To find which of 14 crystals that contain oxygen reaches a Young's modulus of 151.4 GPa within 6.0 GPa, the candidates are calculated one after another with MACE 0.3.16 at the MACE-MPA-0 level.

As a starting point, the formation energy of every candidate is available from earlier calculations, and these values are given in the following table.

| candidate | structure | formation energy (eV/atom) |
|---|---|---|
| KBaZrNbO6 | F-43m | -3.0008 |
| Zr2HfNbO8 | P2/m | -3.2545 |
| SrPbO2 | P-3m1 | -1.9161 |
| NaLi2CuO2 | I4mm | -1.4570 |
| HfNbPb2O6 | P4/mmm | -2.3913 |
| SrCuSeO | Cmcm | -1.3344 |
| MgZr2ZnO6 | R3 | -2.9337 |
| RbHf2AlO6 | P4/mmm | -3.0709 |
| Bi4PBrO4 | C2/m | -0.9909 |
| MgZnO2 | Cmmm | -2.1452 |
| Ba2AlSbO6 | Fm-3m | -2.5733 |
| TiNb3O8 | Cmmm | -2.7472 |
| Sc2BiIO4 | P4/mmm | -2.4628 |
| TiAlO3 | R3c | -2.9830 |

For crystals that contain oxygen, earlier results show that the formation energy and the Young's modulus mostly move in opposite directions, with a higher formation energy usually coinciding with a lower Young's modulus, and the search made use of this. The first calculation, for Zr2HfNbO8, returns 250.5 GPa. The value lies above the target, which points to a candidate whose formation energy is higher. For HfNbPb2O6, with -2.3913 eV/atom, the result is 150.1 GPa. The crystal thus satisfies the requirement, and the search concluded after two runs.